# Screening films that contain oxygen for a wanted electron affinity

We look among 11 films that contain oxygen for an electron affinity of 3.679 eV within 0.090 eV, calculating one candidate after another with r2SCAN in the unnamed plane-wave code.

From earlier calculations, the candidates have the following band gaps.

```
candidate         crystal structure                     film  band gap (eV)
AmRbO2F2(11-20)                R-3m                    8.5 Å          0.673
SrSnO3(001)                    Pnma                   11.4 Å          1.918
GaHO2(010)                     Pnma                    7.4 Å          3.223
ThZrTiO6(010)                    Cm                    5.8 Å          3.683
Si6SO11(10-11)                    –   14 Å, S at the surface          1.619
RbReO4(001)                  I4_1/a                    6.5 Å          4.795
Mg2ZnCdO4(11-20)               P3m1                    5.0 Å          2.112
Si6SeO11(10-11)                   –  14 Å, Se at the surface          1.713
SiO2(10-11)                       –   14 Å, O at the surface          2.828
SnO2(101)                    rutile                   10.7 Å          1.291
Li3AlGa2O6(010)                  Cm                   13.8 Å          2.211
```

Earlier results for films that contain oxygen show that those with a larger band gap mostly have a smaller electron affinity. This guides the choice.

The first run, for SrSnO3(001), gives 4.318 eV. To come down, the search turns to a larger band gap: Li3AlGa2O6(010) (band gap 2.211 eV) yields 3.907 eV. Too high, hence SiO2(10-11), with band gap 2.828 eV, which is larger. It gives 4.252 eV. SiO2(10-11) contradicts the rule of thumb, moving away from the target. The band gap is not all that counts, and the search goes on. To come down, the search turns to a larger band gap: ThZrTiO6(010) (band gap 3.683 eV) yields 2.598 eV. A linear estimate places the target near a band gap of 3.124 eV. Of the remaining candidates, GaHO2(010) (3.223 eV) is closest and yields 3.693 eV. The result meets 3.679 eV within the tolerance, and this crystal is the one looked for.